We seek the share of Hf replaced by Zr at which the band gap of HfS2 (CdI2 type) equals 1.857 eV to within 0.004 eV. The calculations use HSE06+D3 as implemented in VASP. Runs are limited to 0, 25, 50 and 100 %, and no intermediate settings are available.

At 25 %, the starting point, the result is 1.902 eV. This is too high, and a single run does not show which way to go, so a second run is made at 0 %. It gives 1.972 eV. A straight line through the last two runs reaches the target at about 41 %. The nearest available setting is 50 %, which gives 1.857 eV. The result is within the tolerance of the target value, so no further runs are needed.